**Search for a target shear modulus among crystals that contain tellurium**

The question is which of 12 crystals that contain tellurium has a shear modulus of 22.2 GPa, within 1.0 GPa. The shear modulus is calculated with SevenNet-l3i5 in SevenNet, one candidate at a time.

For each candidate, the mean nearest-neighbour distance had already been calculated. These values are as follows.

\begin{tabular}{lrr}
\hline
candidate & structure & mean nearest-neighbour distance (Å) \\
\hline
Mn3Zn2CdTe6 & P312 & 2.89 \\
Ge2TeS3 & R-3m & 2.51 \\
CdHg2Te2Se & I-4m2 & 2.81 \\
Mg5TeS4 & I4/m & 2.54 \\
CdCu2GeTe4 & Ama2 & 2.64 \\
SnTeO4 & Cmmm & 2.13 \\
AlInCu2Te4 & I-4 & 2.64 \\
LaTeO & Cmce & 2.59 \\
TaCuAg2Te4 & P-42m & 2.66 \\
Cd4TeSe3 & P3m1 & 2.71 \\
In3AuP2Te2 & P-4m2 & 2.67 \\
Ga2CuAgTe2S2 & C2 & 2.45 \\
\hline
\end{tabular}

The choice was guided by earlier results for crystals that contain tellurium, in which a larger mean nearest-neighbour distance usually accompanied a lower shear modulus.

The search begins with TaCuAg2Te4, which gives 8.3 GPa. Too low a value calls for a smaller mean nearest-neighbour distance, so Ga2CuAgTe2S2, with 2.45 Å, follows and gives 17.0 GPa. The result lies below the target, and the search moves to a smaller mean nearest-neighbour distance. For SnTeO4 (2.13 Å) the calculation yields 59.9 GPa. The search ended without a match. Taken together, the results and the rule that guided the search place the sought crystal at a mean nearest-neighbour distance between 2.13 Å and 2.45 Å, yet none of the remaining candidates falls within that interval. The closest value obtained was that of Ga2CuAgTe2S2, at 17.0 GPa.